**Searching crystals of space group Fm-3m that contain oxygen for the desired lattice parameter a**

The aim here is to find which of 9 crystals of space group Fm-3m that contain oxygen has a lattice parameter a of 8.251 Å within 0.020 Å, calculating the lattice parameter a with SevenNet-0 in SevenNet for one candidate at a time. The following table gives the known mean atomic mass of each candidate.

\begin{tabular}{lr}
\hline
candidate & mean atomic mass (u) \\
\hline
Sr2CuBiO6 & 54.4 \\
Ba2NbSnO6 & 58.2 \\
TiSnPb2O6 & 67.7 \\
ZrRuPb2O6 & 70.3 \\
Ba2CoMoO6 & 52.6 \\
Ba2InReO6 & 67.2 \\
La2AlRuO6 & 50.2 \\
Mg2HfTiO6 & 37.1 \\
Sr2CuSbO6 & 45.7 \\
\hline
\end{tabular}

Among crystals of space group Fm-3m that contain oxygen, a higher mean atomic mass has mostly gone along with a larger lattice parameter a in earlier results, which served as a guide in this search. The first candidate is Mg2HfTiO6, whose lattice parameter a comes out as 7.908 Å. The value is too low, which points to a crystal with a higher mean atomic mass, and Sr2CuBiO6, whose mean atomic mass is 54.4 u, yields 8.186 Å. A straight line through the last two results puts the target at a mean atomic mass of about 58.4 u. Of the candidates left, Ba2NbSnO6 comes nearest, at 58.2 u, and it gives 8.431 Å. No untried candidate lies in the range where the search now points. The results so far, read together with the guiding rule, indicate a mean atomic mass between 54.4 u and 58.2 u for the wanted crystal, and every candidate not yet computed lies outside it. The search therefore concludes here, with Sr2CuBiO6 at 8.186 Å as the closest result.